Biaxial strain in the (0001) plane required for a target basal-plane product of resistivity and mean free path in NbN (NiAs type)

The question is which biaxial strain in the (0001) plane brings the basal-plane product of resistivity and mean free path of NbN (NiAs type) to 22.4 ×10⁻¹⁶ Ω m², with a tolerance of 0.3 ×10⁻¹⁶ Ω m². It is answered with PBEsol calculations in VASP 6.6.1. No runs can be made at settings other than -2.4, -1.2, 0, +1.2 and +2.4 %.

The first run, at 0 %, gives 23.9 ×10⁻¹⁶ Ω m². This is above the target, and one run does not show which direction lowers it, so a second run is made at +2.4 %. It gives 20.4 ×10⁻¹⁶ Ω m². Fitting a straight line to the last two results puts the target near +1.0 %. The run is made at +1.2 %, the nearest available setting, giving 22.5 ×10⁻¹⁶ Ω m². With this result the target of 22.4 ×10⁻¹⁶ Ω m² is met within the tolerance, after three runs in total.